# Finding the pressure that gives FeSi (P2_13) the minimum optical phonon frequency I want

The aim is to locate the pressure for which the minimum optical phonon frequency of FeSi (P2_13) comes to 190.0 cm⁻¹ within 0.6 cm⁻¹, using MACE-MPA-0 in MACE 0.3.16. Runs are only possible at 0, 2, 4, 6 and 8 GPa, so the answer has to come from one of those settings.

The search begins at 8 GPa, which gives 193.8 cm⁻¹.

The first run used the setting at the very end of the range, and its result was too high, so the search continued with the settings on the only side left, beginning with 6 GPa. It gave 190.4 cm⁻¹.

This is close enough to the target of 190.0 cm⁻¹, and the search ends after two runs.